The aim was to find the pressure for which the density of PdTe2 (CdI2 type) equals 8.69 g/cm³ within 0.04 g/cm³. All runs used r2SCAN in VASP. Calculations are available only at the following settings: 0, 2, 4, 6 and 8 GPa.

At 0 GPa, the calculation gives 7.99 g/cm³. It is known that pressure raises the density. As the value so far was too low, the search moved to 4 GPa, where the result was 8.51 g/cm³. From a linear estimate based on the last two runs, the target should be reached near 5.4 GPa. The run at 6 GPa, the nearest available setting, gives 8.70 g/cm³. This agrees with the target of 8.69 g/cm³ within the tolerance, and the search ends after three runs.